The goal is a minimum direct gap of 1.47 eV for PbTiO3 (P4mm), within 0.02 eV. We look for the biaxial strain in the (001) plane that gives it. The runs use LDA in VASP 6.6.1. Nothing between the listed points is computed. The available settings are 0, +1.2, +2.4 and +3.6 %.

The search begins at 0 %, which gives 1.80 eV. With the extreme setting yielding an excessive value in the first run, the remaining candidates all lie on a single side. The subsequent calculation at +2.4 % returns 1.54 eV. From a straight line through the last two runs, the target sits at roughly +3.0 %. Running at +3.6 %, the closest option, gives 1.47 eV. This meets the target 1.47 eV within the tolerance. No more runs are needed.